We want to find the biaxial strain in the (001) plane at which MgTe3 (P-42_1m) has a volume per atom of 34.210 Å³, give or take 0.030 Å³. The runs use PET-MAD-S 1.6 in UPET. Only the following settings are available for runs: -3, -2, -1 and 0 %.

At -2 %, the first calculation comes out at 33.976 Å³.

So far the value is too low, and stretching a crystal usually gives it more volume. That points to -1 % as the next setting, and it gives 34.194 Å³. The result falls within the tolerance, which completes the search.